### Finding the biaxial strain in the (001) plane that gives Rb2PdCl4 (P4/mmm) a chosen density

The target is a density of 2.838 g/cm³ for Rb2PdCl4 (P4/mmm), within 0.005 g/cm³, and the variable to adjust is the biaxial strain in the (001) plane. Each run was a calculation with PBE in CP2K. Because the available runs cover just 0, +0.8, +1.6 and +2.4 %, the question can only be answered to the resolution of these settings.

The search began with a run at 0 %, giving 2.869 g/cm³. It is known that stretching a crystal usually lowers its density. As the result up to this point was too high, this pointed towards +1.6 %, which gave 2.808 g/cm³.

A linear estimate from the last two runs puts the target at roughly +0.81 %, so the next run was at +0.8 %, the closest setting available. It gives 2.838 g/cm³. The result is within the tolerance of the target, so the search finished after three runs.